The aim is to find the biaxial strain in the (001) plane at which Ba4Zr3SnO12 (P4/mmm) has a minimum direct gap of 3.83 eV, to within 0.01 eV. The runs use r2SCAN in the unnamed plane-wave code. The settings available for the runs are -2, -1, 0, +1 and +2 %, and no others.

At +2 %, the first result is 3.57 eV. The value from the first run, made at the extreme setting, is too low. With only one direction left, we take 0 % next. The result is 3.72 eV.

The linear estimate from the last two runs puts the target near -1.5 %. We run at -1 %, the closest setting available, and get 3.78 eV. A linear estimate based on the last two runs gives -1.8 %. Next is -2 %, the closest available setting, with a result of 3.85 eV. No setting meets the tolerance. The target 3.83 eV falls between -2 % and -1 %, two neighbouring settings, and the closer of the two is -2 % at 3.85 eV. Interpolating linearly between them gives about -1.7 %.